The goal is a crystal with a maximum zone-centre phonon frequency without LO shift of 413.3 cm⁻¹, within 30.0 cm⁻¹. The candidates are 13 crystals of three elements. We compute them one after another with PET-MAD-S 1.6 in UPET 0.3.1.

We list the candidates together with their known mean atomic masses.

| candidate | mean atomic mass (u) |
|---|---|
| Si5SnC6 (P3m1) | 28 |
| ScZrN2 (R-3m) | 41 |
| CuAuSn2 (R-3) | 124 |
| ZnSiN2 (R-3m) | 30 |
| Be2CdGe2 (P4/nmm) | 55 |
| La5AsN4 (C2/m) | 83 |
| YCdPd (half-Heusler) | 103 |
| Al4SeS3 (Pm) | 35 |
| MoTe3O12 (P4/mmm) | 42 |
| GeSn4C (Imm2) | 93 |
| Cu2SeS (P3m1) | 60 |
| SiGe2Sn (Pmm2) | 73 |
| Na2NCl (P-6m2) | 24 |

The choice of candidates follows a trend in earlier results for crystals of three elements. There, a higher mean atomic mass mostly comes with a lower maximum zone-centre phonon frequency without LO shift.

1. Na2NCl is calculated first. The result is 1432.2 cm⁻¹.
2. Since the value is above the target, we try CuAuSn2, with a higher mean atomic mass of 124 u. This gives 208.6 cm⁻¹.
3. The last two results define a straight line. It meets the target at a mean atomic mass of roughly 107 u. We take YCdPd (103 u), the nearest candidate left, and obtain 144.6 cm⁻¹.
4. YCdPd does not follow the trend. Its result moves away from the target, so the mean atomic mass is not the sole guide. The search goes on. Since the value is below the target, we try La5AsN4, with a lower mean atomic mass of 83 u. This gives 402.7 cm⁻¹.

The search is complete after four runs, as this crystal meets the target within the tolerance.